Which of the crystals of space group P6/mmm that contain boron has the wanted density

Which of 15 crystals of space group P6/mmm that contain boron comes to a density of 2.3 g/cm³, within 0.3 g/cm³, is found by calculating the candidates one after another with PBE in VASP.

We already know the mean atomic mass of all candidates. The table lists it.

```
candidate  mean atomic mass (u)
Si3B2                      21.2
K2BO3                      22.8
Ti4B                       40.5
Ga5B                       59.9
SiB3                       15.1
Al4B3Sb                    32.8
B3C                        11.1
HfB3                       52.7
CrB2                       24.5
Si7B                       25.9
Cr3B4                      28.5
CeRh3B2                    78.4
HfB4                       44.3
YbB2                       64.9
MgB2Te4                    79.5
```

The choice of candidates is guided by what earlier results show for crystals of space group P6/mmm that contain boron: a higher mean atomic mass usually comes with a higher density. The first candidate is Cr3B4, whose density comes out at 3.1 g/cm³. This is too high, so the next candidate should have a lower mean atomic mass: Si3B2, with 21.2 u. It gives 2.8 g/cm³. The last result lies above the target, which calls for a lower mean atomic mass. The candidate SiB3, at 15.1 u, yields 2.9 g/cm³. The rule of thumb does not hold for SiB3, whose result moved away from the target. Other things besides the mean atomic mass matter, so the search continues. To bring the value down toward the target, we take B3C, with a lower mean atomic mass of 11.1 u. Its result is 2.5 g/cm³. The search stops at B3C, whose result of 2.5 g/cm³ meets the target, after four runs.